# Looking among crystals of space group Pmm2 for a given shear modulus

Aim: find which of 12 crystals of space group Pmm2 reaches a shear modulus of 45.12 GPa, give or take 2.00 GPa. Method PBE, program CP2K, one crystal at a time.

From earlier calculations I already have the volume per atom of each candidate:

<table>
<tr><th>candidate</th><th>volume per atom (Å³)</th></tr>
<tr><td>TiAl3</td><td>16.25</td></tr>
<tr><td>BaSrTiSnO6</td><td>13.86</td></tr>
<tr><td>Ta2SiGe</td><td>16.55</td></tr>
<tr><td>GeSn2Pb5</td><td>38.83</td></tr>
<tr><td>Si5GeSn2</td><td>24.39</td></tr>
<tr><td>Al3Ir</td><td>14.63</td></tr>
<tr><td>AlGaSbAs</td><td>26.98</td></tr>
<tr><td>TiVGe2</td><td>15.54</td></tr>
<tr><td>AlInSbN</td><td>21.41</td></tr>
<tr><td>AlGaSbP</td><td>25.30</td></tr>
<tr><td>SrHf7</td><td>24.21</td></tr>
<tr><td>GeSn2Pb</td><td>35.22</td></tr>
</table>

Earlier results for crystals of space group Pmm2 show that those with a larger volume per atom mostly have a lower shear modulus. I use this to choose the next candidate.

For GeSn2Pb, the first candidate, the shear modulus is 18.68 GPa. Below target, so I go to SrHf7, with a smaller volume per atom of 24.21 Å³, and get 45.72 GPa. That is the one. I stop here.